So here's the problem: of 11 crystals of space group P-62m, which one has an elastic constant C13 of 131.2 GPa, to within 6.0 GPa? We'll compute the elastic constant C13 one candidate at a time, with PBEsol in GPAW 26.7.0.

So before starting, here is the formation energy of each candidate, as found in earlier calculations.

| candidate | formation energy (eV/atom) |
|---|---|
| LiY3Te2S3 | -1.30 |
| BaCl2 | -2.63 |
| LiY3Se2S3 | -1.48 |
| W6Si2Ge | 0.04 |
| BaLiP | -0.88 |
| Ta2VN3 | -1.28 |
| Ta2NbP3 | -1.05 |
| Ti3Ta3SiGe2 | -0.58 |
| TiWGe | -0.31 |
| Zr3Ti3SiGe2 | -0.85 |
| Ti3Nb3SiGe2 | -0.66 |

We can lean on what is known for crystals of space group P-62m. There, those with a higher formation energy have mostly shown a higher elastic constant C13, and this guides the choice.

Let's begin with Zr3Ti3SiGe2. Its elastic constant C13 is 107.1 GPa.

Since that's too low, we look for a higher formation energy. For Ti3Ta3SiGe2 the formation energy is -0.58 eV/atom, and the result is 141.9 GPa.

Using a straight line through the two latest results, we'd want a formation energy of about -0.66 eV/atom. Among those left, Ti3Nb3SiGe2 is nearest at -0.66 eV/atom, and its result is 129.9 GPa.

This is close enough to the target of 131.2 GPa, so the search can stop with this crystal.